A maximum zone-centre phonon frequency without LO shift of 162.1 cm⁻¹, within 30.0 cm⁻¹, is sought among 15 crystals of space group I-4m2, calculating the candidates one by one with PBEsol in Quantum ESPRESSO.

The table below lists the volume per atom of every candidate, taken from earlier calculations.

| candidate | volume per atom (Å³) |
|---|---|
| Al3As2P | 22.04 |
| AlGa2Sb2P | 25.69 |
| AlGa2As2N | 18.38 |
| Al2InAs3 | 24.49 |
| B3AsN2 | 8.09 |
| AlIn2As3 | 26.28 |
| HfBN2Cl | 13.35 |
| Sc2AlN3 | 12.89 |
| AlIn2P3 | 23.55 |
| YSc2InN4 | 12.33 |
| Zn3SeS2 | 20.19 |
| Al2InN3 | 11.96 |
| Al2Ga2InAs5 | 23.83 |
| Ti2SiGeO8 | 10.07 |
| CdHg4Te5 | 34.72 |

The choice is guided by earlier results for crystals of space group I-4m2, in which the maximum zone-centre phonon frequency without LO shift is mostly lower where the volume per atom is larger.

The first candidate is AlIn2As3, with a maximum zone-centre phonon frequency without LO shift of 342.9 cm⁻¹.

Since the result is too high, CdHg4Te5 is taken next, with its larger volume per atom of 34.72 Å³. It gives 147.4 cm⁻¹.

With this value inside the tolerance, the search is complete after two runs.